## Finding a crystal with a target ionisation energy among films that contain arsenic

Out of 13 films that contain arsenic, which one has an ionisation energy of 5.16 eV, to within 0.04 eV? I calculated the candidates one by one with r2SCAN in the unnamed code.

For each candidate we already have the mean nearest-neighbour distance from earlier calculations:

```
candidate             crystal structure                     film  mean nearest-neighbour distance (Å)
GaAs(10-10)                    wurtzite                   10.5 Å                                 2.41
Al2Ga2AsP3(010)                      Cm                    9.8 Å                                 2.35
Al4GaAs5(010)                        Cm                    8.0 Å                                 2.43
ZnAl4As4Se(11-20)                   R3m                    6.0 Å                                 2.41
Ga3In3Sb2As4(010)                    Cm                   12.8 Å                                 2.54
CuPbAsO4(001)                       P-1                   15.0 Å                                 1.82
Al5Ga5In5Sb6As9(010)                  –  10 Å, Sb at the surface                                 2.52
AlGaAsP(010)                         Cm                   17.7 Å                                 2.38
Ga5As3P2(11-20)                     R3m                    7.9 Å                                 2.38
Ga2InAsP2(010)                     Imm2                   12.0 Å                                 2.40
AlIn4Sb3As2(11-20)                  R3m                    9.0 Å                                 2.66
GaInSbAs(11-20)                     R3m                    4.4 Å                                 2.52
Ta2AsP(11-20)                     P-6m2                    6.6 Å                                 2.49
```

For films that contain arsenic, earlier results show that those with a larger mean nearest-neighbour distance mostly have a lower ionisation energy. That helps decide which candidate to try next. The first candidate is CuPbAsO4(001), with an ionisation energy of 6.43 eV. Since the result is too high, I moved to a crystal with a larger mean nearest-neighbour distance, namely AlGaAsP(010) (2.38 Å), which gives 5.56 eV. Fitting a straight line to the last two results suggests a mean nearest-neighbour distance of about 2.64 Å. Among the remaining candidates, AlIn4Sb3As2(11-20) (2.66 Å) is nearest, and it gives 4.98 eV. From a straight line through the two most recent results, the target should sit at a mean nearest-neighbour distance of about 2.57 Å. The best match left is Ga3In3Sb2As4(010) at 2.54 Å, giving 4.78 eV. With Ga3In3Sb2As4(010) the value went the wrong way, contrary to the expected trend. The mean nearest-neighbour distance clearly does not determine everything. Since the result is too low, I moved to a crystal with a smaller mean nearest-neighbour distance, namely GaAs(10-10) (2.41 Å), which gives 5.13 eV. That is within tolerance, so this crystal is the answer to the search.